**Locating the target maximum atomic spin moment in a screen of crystals that contain gold**

Which of 11 crystals that contain gold has a maximum atomic spin moment of 2.70 μB, within 0.10 μB? We calculate the maximum atomic spin moment for one candidate at a time, with PBE in Quantum ESPRESSO 7.5. Earlier calculations give the following density of states near the Fermi level for the candidates:

<table>
<tr><th>candidate</th><th>structure</th><th>DOS within 0.2 eV of the Fermi level (states/eV per atom)</th></tr>
<tr><td>Fe2CoAu</td><td>Pmmm</td><td>0.765</td></tr>
<tr><td>Rb2MnAuCl6</td><td>P-3m1</td><td>0.485</td></tr>
<tr><td>NiAu</td><td>WC type</td><td>1.430</td></tr>
<tr><td>Fe2Au3</td><td>I4/mmm</td><td>0.729</td></tr>
<tr><td>TiAu3</td><td>I4/mmm</td><td>0.751</td></tr>
<tr><td>FeNiAuPt</td><td>Pmmm</td><td>0.924</td></tr>
<tr><td>FeAuIr6</td><td>P4/mmm</td><td>1.268</td></tr>
<tr><td>Fe2Co2Au3</td><td>I4mm</td><td>0.992</td></tr>
<tr><td>V6AuSi</td><td>Pm-3</td><td>1.526</td></tr>
<tr><td>V2CuAuTe4</td><td>P-6m2</td><td>0.924</td></tr>
<tr><td>ScMnAu4</td><td>C2/m</td><td>0.425</td></tr>
</table>

For crystals that contain gold, earlier results link a higher density of states near the Fermi level mostly to a smaller maximum atomic spin moment. The next candidate is chosen accordingly.

The first calculation, for ScMnAu4, gives 3.95 μB.

Above target. The next candidate, Fe2Au3, has a higher density of states near the Fermi level of 0.729 states/eV per atom and gives 3.01 μB.

A straight line through the last two results meets the target at a density of states near the Fermi level of about 0.829 states/eV per atom, so we calculate Fe2CoAu, the nearest remaining at 0.765 states/eV per atom, and get 2.72 μB.

This is the crystal that was looked for, and the search ends.